Goal of this workflow: a minimum direct gap of 2.564 eV (within 0.010 eV) for Sr2ZrTiO6 (Pmm2), reached by adjusting the pressure. Each run is a WC calculation in SIESTA. Structure relaxation was done in an earlier step, using r2SCAN. The set of settings that can be run is fixed to 0, 2, 4, 6 and 8 GPa.

We start at 0 GPa and get 2.791 eV. With the first run at the end of the range already too high, every remaining candidate lies on one side. The workflow picks 4 GPa and obtains 2.690 eV.

From the last two runs, a linear estimate lands at about 9.0 GPa. The closest setting we have is 8 GPa. There the value is 2.565 eV. That is close enough to 2.564 eV, and the search ends after three runs.